**Search for the pressure that sets the density of AlIn7As6P2 (Pm)**

For AlIn7As6P2 (Pm), the pressure is sought at which the density equals 5.16 g/cm³ to within 0.02 g/cm³. Each run uses PBE in VASP. Calculations are available only at 0, 2, 4 and 6 GPa.

The first run, at 0 GPa, gives 4.97 g/cm³. The value so far is too low. Since pressure raises the density, the next setting is 2 GPa, which gives 5.16 g/cm³. With 5.16 g/cm³ at 2 GPa, the target of 5.16 g/cm³ is met after two runs.